Screening crystals that contain hafnium for a target product of resistivity and mean free path

The aim here is to find which of 9 crystals that contain hafnium has a product of resistivity and mean free path of 7.81 ×10⁻¹⁶ Ω m² within 0.50 ×10⁻¹⁶ Ω m², calculating the product of resistivity and mean free path with PBE in VASP for one candidate at a time.

The following table gathers the Fermi velocity of the candidates, taken from earlier calculations.

| candidate | mean Fermi velocity (×10⁵ m/s) |
|---|---|
| HfNbCN (R3m) | 6.536 |
| HfVGe2 (R-3m) | 2.564 |
| HfH2 (I4/mmm) | 4.784 |
| HfCd (P4/nmm) | 4.521 |
| ZrHfB2 (P4/mmm) | 6.445 |
| HfMoC (P3m1) | 2.105 |
| HfWCN (P3m1) | 3.553 |
| HfTiB2 (R-3m) | 5.086 |
| HfNbCN (P4/mmm) | 7.688 |

For crystals that contain hafnium, previous results indicate that the product of resistivity and mean free path is mostly smaller when the Fermi velocity is higher, and the search made use of this.

The first calculation, for HfCd, gives a product of resistivity and mean free path of 15.52 ×10⁻¹⁶ Ω m². To bring the value down, the search moves to a higher Fermi velocity and takes HfNbCN (R3m) (6.536 ×10⁵ m/s), which gives 9.22 ×10⁻¹⁶ Ω m². Since the result lies above the target, the next candidate has a higher Fermi velocity. It is HfNbCN (P4/mmm), at 7.688 ×10⁵ m/s, and it gives 7.55 ×10⁻¹⁶ Ω m². That matches 7.81 ×10⁻¹⁶ Ω m² within the tolerance, so this crystal is the one being looked for.